Aim: the pressure that brings the volume per atom of Ga2SeS (P-6m2) to 22.1 Å³, within 0.1 Å³. Method: SevenNet-0+D3(BJ) in SevenNet 0.13.0. The set of settings I can compute is fixed to 0, 1, 2 and 3 GPa, and no other setting can be checked.

I begin with a run at 3 GPa and obtain 21.2 Å³. The last run left the value too low. Given that pressure lowers the volume per atom, the next setting should be 1 GPa. With it I get 22.4 Å³.

The target lies between the results at 1 GPa and 3 GPa, so I run at 2 GPa, which lies between them. It gives 21.7 Å³. I stop here with no setting inside the tolerance. The results for the adjacent settings 1 GPa and 2 GPa lie on either side of 22.1 Å³. Of these, 1 GPa comes closer, at 22.4 Å³. Interpolating linearly between them, I would expect the target at about 1.4 GPa.